At what pressure does LiI (rock salt) attain a minimum direct gap of 4.37 eV, to within 0.02 eV? Calculations with PBEsol in VASP are used to answer this. Calculations are available only at the following settings: 0, 1.5, 3 and 6 GPa.

The search begins at 3 GPa, where the result is 4.79 eV.

The value is too high. Since one run alone does not indicate the direction, a further calculation is performed at 0 GPa. It yields 4.36 eV. The target of 4.37 eV is thereby met within the tolerance, and the search stops here.